The task was to set the biaxial strain in the (0001) plane so that Al2SbAs (R3m) had a density of 3.963 g/cm³, within 0.004 g/cm³. Calculations with PET-OMat-S+D3(BJ) in UPET answered it. The available settings were -0.5, 0, +0.5 and +1 %. No others could be used.

The first run was at 0 %. It gave 4.021 g/cm³.

We had a value that was too high. The physics was clear: stretching a crystal usually lowers its density. So +1 % came next. Its result was 3.964 g/cm³.

That fell within the tolerance. No further run was needed.